# Tuning the mean nearest-neighbour distance of TaNbC (P3m1) through the biaxial strain in the (11-20) plane

For TaNbC (P3m1), where does the mean nearest-neighbour distance hit 2.150 Å, to within 0.003 Å, as we vary the biaxial strain in the (11-20) plane? We find out with PBEsol in GPAW. Now, runs can be done at -3, -1.5, 0, +1.5 and +3 %, but not at any other setting.

First we try +3 %. That gives 2.183 Å.

The value so far is too high, and since stretching a crystal usually moves its atoms apart, the next setting to try is +1.5 %, which gives 2.181 Å.

Right direction, not enough distance, so we push on to −1.5 %, which gives 2.151 Å.

This lands close enough to 2.150 Å, so we are done after three runs.